The question considered here is which biaxial strain in the (0001) plane brings the in-plane stress of GaAlAs2 (P3m1) to 1.787 GPa, to within 0.200 GPa. It is answered by calculations in SevenNet 0.13.0 with SevenNet-0+D3(BJ). Runs were possible at -2, -1, +1 and +2 % only, and the discussion below is confined to these settings.

As a starting point, the calculation at +2 % gives 2.521 GPa. At +1 %, the calculation gives 1.298 GPa. This setting was selected because the preceding value was too high and because more stretching needs more tensile stress. A linear interpolation between the results for +1 % and +2 % suggests that the target of 1.787 GPa would be reached at approximately +1.4 %. These two settings are neighbours, however, and neither yields a result within the tolerance, so the search ends without a match. The closer of them is +1 %, with 1.298 GPa.